Using RPBE in VASP, we search for the pressure at which Ti2AlMoC2 (P6_3mc) has a volume per atom of 12.184 Å³, to within 0.020 Å³. Calculations are available only at 0, 2.5, 5 and 7.5 GPa.

The first run, at 0 GPa, gives 12.688 Å³.

It is known that pressure lowers the volume per atom. As the result was too high, the search moved to 5 GPa and obtained 12.348 Å³.

A straight line through the last two runs reaches the target at about 7.4 GPa. The nearest available setting, 7.5 GPa, gives 12.195 Å³.

This result lies within the tolerance, which ends the search after three runs.